Finding the strain along [0001] under uniaxial stress that gives Y2Sc2InN5 (R3m) a chosen mean nearest-neighbour distance

The question: at which strain along [0001] under uniaxial stress does the mean nearest-neighbour distance of Y2Sc2InN5 (R3m) reach 2.3045 Å, within 0.0005 Å? Calculations with PBEsol in VASP answer it. Runs are available only at -2.25, -1.5, -0.75 and 0 %.

The first run, at 0 %, gives 2.3138 Å. At this point the value is too high. A known fact helps here: stretching a crystal usually moves its atoms apart. It points the search toward -1.5 %. The value for -1.5 % is 2.3073 Å. The last two runs define a straight line. That line hits the target at roughly -2.15 %. The run at -2.25 %, the nearest setting, gives 2.3043 Å. The target was 2.3045 Å. This result lies within the tolerance, so we stop after three runs.